Choosing among crystals of space group C2 by estimated Vickers hardness

Among 8 crystals of space group C2, which one has an estimated Vickers hardness of 6.42 GPa, to within 0.30 GPa? Each candidate is calculated in turn with PET-MAD-S 1.6+D3(BJ), using UPET. For each candidate the mean nearest-neighbour distance is known from earlier work, and the values are shown below.

```json
[
  {"candidate": "Ga3In2P5", "mean nearest-neighbour distance (Å)": 2.389},
  {"candidate": "Ga2In2SbAs2P", "mean nearest-neighbour distance (Å)": 2.470},
  {"candidate": "Ga3In2N5", "mean nearest-neighbour distance (Å)": 1.986},
  {"candidate": "Si3Ge3N8", "mean nearest-neighbour distance (Å)": 1.753},
  {"candidate": "Ga2In2Sb3P", "mean nearest-neighbour distance (Å)": 2.529},
  {"candidate": "AlIn3Sb2P2", "mean nearest-neighbour distance (Å)": 2.551},
  {"candidate": "AlGa3In2P6", "mean nearest-neighbour distance (Å)": 2.385},
  {"candidate": "Ga3In2As5", "mean nearest-neighbour distance (Å)": 2.482}
]
```

Earlier results for crystals of space group C2 show that those with a larger mean nearest-neighbour distance mostly have a lower estimated Vickers hardness, and we use this to guide the choice.

The first candidate is Ga2In2SbAs2P, whose estimated Vickers hardness comes out at 4.91 GPa. This is too low, so the next candidate should have a smaller mean nearest-neighbour distance: Ga3In2P5, with 2.389 Å. It gives 6.37 GPa. This is the crystal we were looking for, so the search stops here.